# Locating the strain along [100] under uniaxial stress at which BiO2 (C2/c) attains a required mean nearest-neighbour distance

Using the unnamed code with r2SCAN, we determined which strain along [100] under uniaxial stress brings the mean nearest-neighbour distance of BiO2 (C2/c) to 2.106 Å, allowing a deviation of 0.001 Å. Runs are available at -2.4, -1.6, -0.8 and 0 % and at no other settings.

Starting at 0 %, we obtain 2.109 Å. Because stretching a crystal usually moves its atoms apart, a result that is too high points towards -1.6 %. The calculation at that setting gives 2.103 Å. From the last two runs, a linear estimate puts the target at approximately -0.80 %. At -0.8 %, the closest available setting, the value is 2.106 Å. This lies within the tolerance, and the search ends here.